## Tuning the mean nearest-neighbour distance of Pt8Si7Ge (Cm) by varying the biaxial strain in the (010) plane

A value of the biaxial strain in the (010) plane is looked for at which the mean nearest-neighbour distance of Pt8Si7Ge (Cm) lies within 0.0005 Å of 2.4471 Å. The calculations are done in SIESTA with PBEsol. Runs are restricted to a fixed set of settings, namely -0.5, 0, +0.5 and +1 %.

The search is started at +0.5 %, where 2.4446 Å is obtained. The result obtained so far is too low. This can be corrected by using the fact that stretching a crystal usually moves its atoms apart. On that basis +1 % is chosen, giving 2.4474 Å.

The target is therefore met within the tolerance, and the search ends here after two runs. When the results of the runs are interpolated, a setting of about +0.946 % is found for exactly 2.4471 Å.